I wanted to find the strain along [010] under uniaxial stress at which Ti2TaVSi4 (Pmmm) has a volume per atom of 14.30 Å³ (tolerance 0.01 Å³), so I ran CP2K with PBEsol at several settings. The settings available to me are -1.5, -0.75, 0, +0.75 and +1.5 %, and nothing in between.

The first calculation was at 0 %. It came out at 14.18 Å³. The value so far was too low. Since stretching a crystal usually gives it more volume, I knew which side to go to, and the next run at +1.5 % gave 14.30 Å³. This is close enough to 14.30 Å³, and the search ended with that run.